Which of 12 films with (001) faces has an electron affinity of 4.5 eV, within 0.2 eV? Calculations with PBE in VASP 6.6.1 answer this, one candidate at a time.

Previous calculations have already established the mean nearest-neighbour distance of the candidates, and these values are listed here.

| candidate | crystal structure | film | mean nearest-neighbour distance (Å) |
|---|---|---|---|
| La2SO6(001) | C2/c | 12.1 Å | 1.86 |
| TlI(001) | rock salt | 14.2 Å | 3.41 |
| Mg3Zn2O5(001) | Immm | 15.1 Å | 2.09 |
| HfO2(001) | Pbca | 15.3 Å | 2.06 |
| ZnP2O6(001) | C2/c | 9.5 Å | 1.58 |
| Ga2Ge2O7(001) | C2/c | 9.3 Å | 1.78 |
| Li2InCuP2(001) | – | 7 Å, Li at the surface | 2.74 |
| GeO2(001) | rutile | 7.3 Å | 1.85 |
| KF(001) | rock salt | 13.6 Å | 2.69 |
| Mg2TeS(001) | – | 12 Å, S at the surface | 2.62 |
| RbF(001) | rock salt | 8.6 Å | 2.84 |
| TiO2(001) | I4_1/amd | 9.7 Å | 1.95 |

Earlier results for films with (001) faces show that those with a larger mean nearest-neighbour distance mostly have a smaller electron affinity. This guides the choice among the candidates.

The first candidate is Li2InCuP2(001), whose electron affinity comes out as 2.8 eV. As the last result is too low, we move to Mg3Zn2O5(001), whose mean nearest-neighbour distance is smaller at 2.09 Å, and obtain 4.5 eV. The value lies within the tolerance, so this is the crystal the search was meant to find.